Among 12 films that contain bismuth, a crystal with a surface energy of 0.56 J/m² is sought, with a tolerance of 0.02 J/m². Each candidate is calculated in turn, using PBEsol in VASP. The table below lists the mean nearest-neighbour distance for each candidate. The values come from earlier calculations.

| candidate | crystal structure | film | mean nearest-neighbour distance (Å) |
|---|---|---|---|
| TiCoBi(110) | half-Heusler | 10.5 Å | 2.46 |
| FeBiI(100) | Pmn2_1 | 3.7 Å | 2.50 |
| CaMg2Bi2(0001) | P-3m1 | 22.8 Å | 2.96 |
| AuSnBi(11-20) | P3m1 | 4.2 Å | 2.77 |
| Ni2BiAs(11-20) | P-6m2 | 7.6 Å | 2.41 |
| BiSbSe3(010) | Cc | 7.5 Å | 2.65 |
| Ni3Bi4(001) | C2/m | 10.9 Å | 2.60 |
| Cu2SnBi(11-20) | P-6m2 | 8.5 Å | 2.60 |
| LaBi(001) | rock salt | 19.7 Å | 3.24 |
| Gd2BiO2(101) | I4/mmm | 11.2 Å | 2.41 |
| BiSb(11-20) | R3m | 4.4 Å | 2.97 |
| Mg4GaBi(11-20) | R-3m | 4.7 Å | 2.70 |

Among films that contain bismuth, a larger mean nearest-neighbour distance mostly goes with a lower surface energy, as earlier results show. The search uses this to choose the next candidate.

The first candidate is AuSnBi(11-20). Its surface energy comes out as 0.62 J/m². The result is above the target. The next candidate, CaMg2Bi2(0001), has a larger mean nearest-neighbour distance of 2.96 Å and gives 0.56 J/m². This crystal is therefore the one that was sought.